# Tuning the biaxial strain in the (010) plane to reach a chosen volume per atom in Mo2Te3Se (Imm2)

Take Mo2Te3Se (Imm2). We change its biaxial strain in the (010) plane until the volume per atom is 24.799 Å³, within 0.070 Å³. The calculations are rev-vdW-DF2, done in VASP 6.6.1. There are runs at -1, 0, +1 and +2 %. Those are the only settings we can use.

First try: 0 %. That gives 24.242 Å³. Right now we are too low. From physics, stretching a crystal usually gives it more volume. So the next run should use +1 %. That run gives 24.595 Å³. A linear estimate from the last two points puts the target near +1.6 %. We run at +2 %, the closest available setting. That gives 24.954 Å³. Look at +1 % and +2 %, which sit next to each other. The target 24.799 Å³ falls between their results. But neither one is close enough. Of the two, +2 % comes closest, at 24.954 Å³. Drawing a line between them, we would hit the target near +1.6 %.